### Biaxial strain in the (001) plane as a control on the mean nearest-neighbour distance of TaCo6W (P4/mmm)

Calculations with r2SCAN in VASP 6.6.1 serve to locate the biaxial strain in the (001) plane at which TaCo6W (P4/mmm) reaches a mean nearest-neighbour distance of 2.5038 Å, within 0.0007 Å. The available settings were limited to -0.8, 0, +0.8 and +1.6 %.

A first run is made at 0 % and gives 2.5095 Å. With the value too high, the choice of the next setting follows from the fact that stretching a crystal usually moves its atoms apart. It is -0.8 %, with a result of 2.5040 Å. Here the target of 2.5038 Å is met within the tolerance, after two runs in total.